### Crystals of space group P3m1 that contain selenium: screening for a target band gap

Target for this search: a band gap of 1.22 eV, within 0.10 eV, among 10 crystals of space group P3m1 that contain selenium. The candidates are calculated one by one with rSCAN in VASP 6.6.1.

The formation energy of each candidate is known from earlier calculations and is listed below.

| candidate | formation energy (eV/atom) |
|---|---|
| Hg3SeS2 | −0.2162 |
| Zn3SeS2 | −0.9274 |
| Cd3SeS2 | −0.7687 |
| CaZnSe2 | −1.3104 |
| ReWMoSe9 | 0.1857 |
| MgZnSeS | −1.2137 |
| CdPbSe2 | −0.5703 |
| Mg3SeS2 | −1.5887 |
| MgZnSe2 | −1.1399 |
| ZnBeSe2 | −0.8497 |

For crystals of space group P3m1 that contain selenium, previous results indicate that the band gap is mostly smaller when the formation energy is higher. This is used to order the candidates.

The search began with Zn3SeS2. Its band gap came out as 2.11 eV.

The value lies above the target. The next calculation was for CdPbSe2, which has a higher formation energy (−0.5703 eV/atom), and the result was 1.21 eV.

This identifies the crystal in question, and no further candidates were examined.